Identifying a crystal of specified minimum direct gap among crystals that contain copper

The question addressed is which of 8 crystals that contain copper reaches a minimum direct gap of 2.408 eV, within 0.090 eV. The minimum direct gap is obtained candidate by candidate from mTASK calculations in VASP. The calculations were performed on structures that had been relaxed with HSE06 beforehand. The following table gives the known mean atomic mass for every candidate.

```
candidate          mean atomic mass (u)
Ga2CuAgSe4 (I-4)                   78.3
Cu2ZnSnS4 (I-4)                    54.9
GaCd2CuS4 (I-42m)                  60.8
CdCuAgSiTe4 (I-4)                 102.8
CuScO2 (R-3m)                      35.1
InCuTe2 (I-42d)                   108.4
CuCSN (P6_3mc)                     30.4
AlCuO2 (R-3m)                      30.6
```

In earlier results for crystals that contain copper, the crystals with a higher mean atomic mass mostly have a smaller minimum direct gap. The search makes use of this. Starting with InCuTe2, one obtains a minimum direct gap of 0.843 eV. The value is below the target. A lower mean atomic mass is therefore sought, and Cu2ZnSnS4 (54.9 u) is calculated next, giving 1.084 eV. As the result falls short of the target, the next candidate should have a lower mean atomic mass. CuCSN, at 30.4 u, is chosen and yields 3.729 eV. According to a linear estimate based on the last two results, the target corresponds to a mean atomic mass of about 42.6 u. CuScO2, at 35.1 u, is the closest candidate remaining and gives 3.200 eV. No untried candidate has a mean atomic mass between 35.1 u and 54.9 u, which is the range indicated by the results so far and by the rule guiding the search. The search is therefore closed after four runs. The closest result was 3.200 eV, for CuScO2.